## Tuning the mean nearest-neighbour distance of C (diamond) by shear strain between [001] and [110]

I want the shear strain between [001] and [110] at which the mean nearest-neighbour distance of C (diamond) reaches 1.5064 Å, within 0.0010 Å. I calculate it with HISS in the unnamed code. I can only run the calculation at 0, +1.12, +2.25 and +3.38 %.

The first run, at +1.12 %, gives 1.5207 Å.

Too high, direction unknown. I try +3.38 % and get 1.5070 Å.

This result is within the tolerance, so no further runs are needed.